Search of crystals of space group P4/mmm for a set value of density

Which of 10 crystals of space group P4/mmm has a density of 12.90 g/cm³, within 0.40 g/cm³? To answer this, the density is calculated for one candidate at a time with MACE-MPA-0 in MACE.

The mean atomic mass of each candidate is already known and is listed below.

| candidate | mean atomic mass (u) |
|---|---|
| Fe2Ni9Pt | 70 |
| V3Hg8Pd | 155 |
| La2CdSiO6 | 51 |
| Ba4Ti5PbO15 | 49 |
| Mg2TeS | 52 |
| AgPt5 | 181 |
| Y2PBr2Cl | 67 |
| BaHfIn2O6 | 64 |
| Ti2AlCu | 47 |
| TaCrN2 | 65 |

Previous work on crystals of space group P4/mmm shows that a higher mean atomic mass usually goes with a higher density. Within crystals of space group P4/mmm, this serves as a guide when choosing which candidate to calculate.

First, Y2PBr2Cl is calculated, giving a density of 3.81 g/cm³. Too low, so the search moves to a higher mean atomic mass. V3Hg8Pd, at 155 u, yields 12.98 g/cm³. This crystal matches the target within the tolerance and is the one sought.